Which strain along [001] under uniaxial stress gives HfPtSi (half-Heusler) a volume per atom of 19.076 Å³, to within 0.009 Å³? This is determined by calculations with LAK in VASP. Runs are possible at 0, +1, +2 and +3 % only.

Starting at 0 % gives 18.901 Å³. The result so far is too low, and stretching a crystal usually gives it more volume. This points to +1 %. Result: 18.958 Å³.

A straight line through the last two runs reaches the target at about +3.1 %. The nearest available setting is +3 %, which gives 19.071 Å³. This matches the target within tolerance. Three runs in total.